**Finding the pressure at which PbTiO3 (P4mm) reaches a target minimum direct gap**

At which pressure the minimum direct gap of PbTiO3 (P4mm) comes to 1.928 eV, within 0.060 eV, is settled here by calculations with PBE in Quantum ESPRESSO 7.5. Within this work, runs are possible at 0, 4, 8 and 16 GPa and at no other settings.

Starting at 0 GPa, the calculation gives 2.912 eV.

A value that is too high at an end of the range leaves just one direction to go. So the search moves to 8 GPa. This run gives 1.911 eV.

With this value inside the tolerance, the search is complete after two runs.

An interpolation between the runs puts exactly 1.928 eV at about 7.86 GPa.